**YFe5 (P6/mmm): matching a target mean nearest-neighbour distance by varying the biaxial strain in the (0001) plane**

The task was to set the biaxial strain in the (0001) plane so that YFe5 (P6/mmm) had a mean nearest-neighbour distance of 2.4469 Å, within 0.0010 Å. Calculations with PBEsol in VASP 6.6.1 answered it. The available settings were -3, -2, -1 and 0 %. No others could be used.

At 0 %, the first run gave 2.4714 Å.

The current value was too high. The next step followed from the fact that stretching a crystal usually moves its atoms apart. We chose -2 %. It gave 2.4626 Å.

The last step went the right way but not far enough. The next run was at -3 %. It gave 2.4466 Å.

This was within the tolerance. The search stopped.